## Screening crystals that contain aluminium by density

This search uses LDA in VASP to calculate the density of 10 crystals that contain aluminium, one at a time, until one comes to 7.1 g/cm³ within 0.3 g/cm³.

The mean atomic mass of each candidate is already known and is listed below.

```
candidate	structure	mean atomic mass (u)
AlCu	R-3m	45
Al2CdS4	I-4	42
AlCo2W	P4/mmm	82
Ti2Al10W3Mo	P4mm	63
Al3CuPt	P3m1	68
MgAl2O4	spinel	20
Al3Ni4Ge	Im-3m	49
Sc3AlInN5	R3m	35
Sc8AlInN10	P2/m	32
TaAlCoIr	P4mm	115
```

The choice is guided by a trend seen earlier for crystals that contain aluminium: those with a higher mean atomic mass tend to have a higher density. We start with AlCu. Its density comes out at 5.8 g/cm³. Since the value falls short, we turn to Al3Ni4Ge, with a higher mean atomic mass of 49 u. The result is 7.0 g/cm³. This is the crystal we were looking for, found after two runs.